The task here is to find the biaxial strain in the (100) plane that brings the mean nearest-neighbour distance of BaCaMg4P4 (P2/m) to 2.704 Å, with a tolerance of 0.001 Å. The answer comes from calculations with PBEsol using VASP. Calculations are available only at the following settings: 0, +1, +2 and +3 %.

At +2 %, the first calculation gives 2.697 Å.

The value so far is too low. Since stretching a crystal usually moves its atoms apart, the next setting should lie on the side this indicates, so we try +3 %. It gives 2.704 Å.

This is within the tolerance of the target, so the search ends here.